# Choosing the biaxial strain in the plane normal to [001] to tune the shortest interatomic distance of GaAs (zinc blende)

At which biaxial strain in the plane normal to [001] does the shortest interatomic distance of GaAs (zinc blende) reach 2.449 Å, within 0.001 Å? Calculations with r2SCAN in the unnamed plane-wave code answer this. We can run at -3, -2.5, -2, -1.5, -1, -0.5 and 0 % and at no other setting.

Starting at 0 %, we obtain 2.454 Å. So far the result is too high, and stretching a crystal usually moves its atoms apart. The search therefore moves to -1 %, with 2.444 Å.

A straight line through the last two runs reaches the target near -0.50 %. The nearest available setting, -0.5 %, gives 2.449 Å. That is within tolerance, so no further run is needed. The search took three runs.

The runs described above, in sequence:

```
strain (%)  shortest distance (Å)
0                           2.454
-1                          2.444
-0.5                        2.449
```